# Determination of the pressure that yields a target lattice parameter a in AlPd (CsCl type)

We determine the pressure at which the lattice parameter a of AlPd (CsCl type) reaches 3.0314 Å to within 0.0050 Å, using r2SCAN calculations performed with GPAW. Runs could be performed exclusively at 0, 5, 10 and 20 GPa, and no intermediate settings were considered.

We begin at 0 GPa, which gives 3.0560 Å. The current value is too high. As pressure usually shortens the lattice parameters, the appropriate next setting is 10 GPa, for which the calculation returned 3.0037 Å. From a linear estimate through the last two points, the target is expected near 4.7 GPa. We therefore run at 5 GPa, the closest available setting, and obtain 3.0282 Å. The value thus meets the target of 3.0314 Å within the stated tolerance, and the search ends here after three runs.